### Tuning the formation energy of Zn3HgSe4 (Cm) through the share of Se replaced by Te

The aim of this part of the work was to locate the share of Se replaced by Te for which the formation energy of Zn3HgSe4 (Cm) equals -0.5306 eV/atom within a tolerance of 0.0100 eV/atom. The calculations were carried out with PBEsol in VASP. Since runs are possible only at 0, 25, 50, 75 and 100 %, the answer is restricted to these values.

Starting at 100 %, we obtain -0.3177 eV/atom.

With the first run at the edge of the range giving too high a value, the search could continue in one direction only, and the run at 75 % then gave -0.3571 eV/atom.

Because the value moved towards the target but fell short, we went on to 50 %, where the calculation yields -0.3957 eV/atom.

Although the change went the right way, it was too small, and the next calculation was therefore made further on, at 0 %. It yields -0.5254 eV/atom.

The result is thus within the tolerance, and the search concluded after four runs in total.

For completeness, every run discussed in this section is collected in the following table, arranged in the order in which it was carried out.

```
share replaced (%)	formation energy (eV/atom)
100	-0.3177
75	-0.3571
50	-0.3957
0	-0.5254
```